**Biaxial strain in the (001) plane as a control parameter for the strain normal to the plane of Sc2GeTe2Se2 (I-4m2)**

For Sc2GeTe2Se2 (I-4m2), the biaxial strain in the (001) plane is sought at which the strain normal to the plane comes to −0.19 %, with a tolerance of 0.04 %. Each run is an r2SCAN calculation in VASP. Calculations are available only at -1.6, -0.8, +0.8 and +1.6 %.

The first run, at +1.6 %, gives −0.35 %. It is known that a crystal that is stretched in a plane usually gets thinner across it. Given a result that is too low, the search continued with +0.8 %, which gave −0.18 %. The result is close enough to −0.19 % to lie within the tolerance, so the search stops here. By interpolation between the runs, the setting for exactly −0.19 % is about +0.847 %.